## Volume per atom of crystals of space group P-4m2: search for a target value

Calculations with PBE in VASP were made, one candidate at a time, to find which of 9 crystals of space group P-4m2 had a volume per atom of 12.42 Å³ within 0.40 Å³. The mean atomic mass of each candidate was already known and is listed below.

```
candidate	mean atomic mass (u)
Lu2YF3	82.6
Ga2GeSe3	74.8
Ga3BSb4	88.4
MgZn5O6	37.3
Ga4SbAs3	78.2
Ba3Bi2	166.0
Al2BiP	73.5
HfTi2S4	57.5
B2BiP	65.4
```

Earlier results for crystals of space group P-4m2 showed that those with a higher mean atomic mass mostly had a larger volume per atom. This guided the choice of candidates.

1. The search began with Ga2GeSe3, which gave 24.83 Å³.
2. Too high, so the search moved to a lower mean atomic mass, choosing HfTi2S4 at 57.5 u. It gave 18.94 Å³.
3. From the last two results, a linear estimate placed the target near a mean atomic mass of 38.3 u. The candidate closest to this, MgZn5O6 with 37.3 u, gave 12.34 Å³.

This was the crystal that was sought, and the search stopped after three runs.